ZrTiO4 (Pmma): biaxial strain in the (001) plane needed for a chosen band gap

This search looks for the biaxial strain in the (001) plane that brings the band gap of ZrTiO4 (Pmma) to 2.490 eV, within 0.020 eV, using PBEsol in VASP. Possible settings: -4.5, -3, -1.5 and 0 % only.

Starting at 0 %: 2.032 eV. The first run used an extreme setting and gave a value that is too low, so only settings on one side remain. Next is -3 %, which gives 2.316 eV.

The last two runs give a linear estimate of about -4.8 %. Nearest available: -4.5 %, with 2.492 eV. The search ends with this run, as the result lies within the tolerance.